The question here is which shear strain between [110] and [001] gives ZnTe (zinc blende) a mean nearest-neighbour distance of 2.6757 Å, within 0.0008 Å. We calculate the mean nearest-neighbour distance with MACE-MPA-0, using MACE. For this question, the available settings are 0, +1.12, +2.25 and +3.38 %, and we cannot compute any values in between.

The first run, at +3.38 %, gives 2.6702 Å. I start at one end of the range, and the result falls short. This leaves settings on one side only. With +1.12 %, the value becomes 2.6813 Å.

A straight line through the last two runs reaches the target at about +2.3 %. The nearest available setting is +2.25 %, which gives 2.6755 Å. This lies within the tolerance of the target, so the search ends after three runs.

To keep track of the steps, the table below sets out every run in the order in which it happens.

| strain (%) | mean nearest-neighbour distance (Å) |
|---|---|
| 3.38 | 2.6702 |
| 1.12 | 2.6813 |
| 2.25 | 2.6755 |